Finding a target ionisation energy among films that contain oxygen

The task here is to find, among 15 films that contain oxygen, a crystal whose ionisation energy is 3.855 eV within 0.200 eV. Each candidate is calculated in turn with PBEsol in Quantum ESPRESSO 7.5.

For each candidate, the mean nearest-neighbour distance is already known from earlier calculations, and we list it below.

```
candidate        crystal structure                     film  mean nearest-neighbour distance (Å)
MgZn2O3(11-20)                P3m1                    6.5 Å                                1.901
Ga2O3(100)                       –  12 Å, Ga at the surface                                1.869
ScAlO3(100)                   C2/m                   18.5 Å                                1.829
HfO2(010)                   P2_1/c                    5.2 Å                                1.969
SiO2(110)                   rutile                   11.9 Å                                1.731
ScGaHgO4(11-20)                R3m                    8.3 Å                                1.978
BaWO4(001)                  I4_1/a                    6.3 Å                                1.931
ZrSiO4(110)               I4_1/amd                    4.7 Å                                1.728
LiIO3(10-10)                  P6_3                   14.0 Å                                1.873
NaLiV2O6(001)                 C2/c                   10.7 Å                                1.781
Al2O3(11-20)                   R3m                    9.1 Å                                1.802
Hf3SiO8(100)                  Cmmm                    9.9 Å                                1.904
Ba2ZrO4(001)                I4/mmm                   20.2 Å                                2.261
Al4GeO8(001)                  C2/m                   22.7 Å                                1.795
ZrO2(001)                 P4_2/mnm                    9.7 Å                                1.976
```

Among films that contain oxygen, a larger mean nearest-neighbour distance mostly goes with a lower ionisation energy, as earlier results show. This tells us which candidates to try first.

Our first calculation is for ScGaHgO4(11-20), and the result is 6.142 eV. The result lies above the target, and we therefore turn to a crystal with a larger mean nearest-neighbour distance: Ba2ZrO4(001), whose mean nearest-neighbour distance is 2.261 Å. It gives 3.873 eV. The result agrees with the target within the tolerance, so the search ends with this crystal.